Which of the crystals that contain tin has the wanted band gap

I wanted one of 14 crystals that contain tin with a band gap of 1.58 eV, within 0.10 eV. The candidates were calculated one by one with revPBE+D3(BJ) in GPAW. For the geometries, I used structures that had already been relaxed with PBE, a different method. For each candidate, the mean atomic mass is already available:

```json
[
  {"candidate": "KSnI3 (cubic perovskite)", "mean atomic mass (u)": 107.70},
  {"candidate": "CsKSn2I6 (P4/mmm)", "mean atomic mass (u)": 117.08},
  {"candidate": "SnSiO4 (P2_1)", "mean atomic mass (u)": 35.13},
  {"candidate": "Sn2TeS3 (Imm2)", "mean atomic mass (u)": 76.87},
  {"candidate": "GeSn3C2 (Cmc2_1)", "mean atomic mass (u)": 75.46},
  {"candidate": "Sn2Sb2O7 (Fd-3m)", "mean atomic mass (u)": 53.90},
  {"candidate": "SiSn2CO8 (C2)", "mean atomic mass (u)": 33.79},
  {"candidate": "CsSnI3 (cubic perovskite)", "mean atomic mass (u)": 126.46},
  {"candidate": "Si2GeSnO8 (Pm)", "mean atomic mass (u)": 31.29},
  {"candidate": "Sn2BiSbO7 (Imma)", "mean atomic mass (u)": 61.83},
  {"candidate": "GeSnN2 (R-3m)", "mean atomic mass (u)": 54.84},
  {"candidate": "Sn2Bi2O7 (Fd-3m)", "mean atomic mass (u)": 69.76},
  {"candidate": "MgCdSn2O6 (R3)", "mean atomic mass (u)": 47.01},
  {"candidate": "MgSnAs2 (I-42d)", "mean atomic mass (u)": 73.21}
]
```

The earlier results for crystals that contain tin point to a trend: a higher mean atomic mass mostly goes along with a smaller band gap. That's what guides the choice here.

1. The first candidate is Sn2TeS3, and its band gap comes out at 0.00 eV.
2. Since the result is below the target, I picked a crystal with a lower mean atomic mass, SiSn2CO8 with 33.79 u, and got 2.55 eV.
3. A straight-line fit to the last two points suggests a mean atomic mass of about 50.18 u. That makes MgCdSn2O6 (47.01 u) the best remaining pick, and it comes out at 1.59 eV.

It's within the tolerance, so this is the one. Total: three runs.